The biaxial strain in the (100) plane is varied until the calculated minimum direct gap of WO2F2 (Pmc2_1) comes within 0.030 eV of 3.108 eV. All runs use rev-vdW-DF2 in Quantum ESPRESSO. No settings other than -2, -1, 0, +1 and +2 % are accessible to calculation.

The search begins at −2 %, where the result is 2.859 eV. The value from the first run was too low, and that run already used an extreme setting. So the search can only go one way. −1 % comes next and gives 2.982 eV. A straight line through the last two runs reaches the target at about 0.0 %. The nearest available setting, 0 %, gives 3.110 eV. This satisfies the tolerance. In total the search comprised three runs.

All calculations described above are summarized below in chronological order.

```
strain (%)  minimum direct gap (eV)
−2                            2.859
−1                            2.982
0                             3.110
```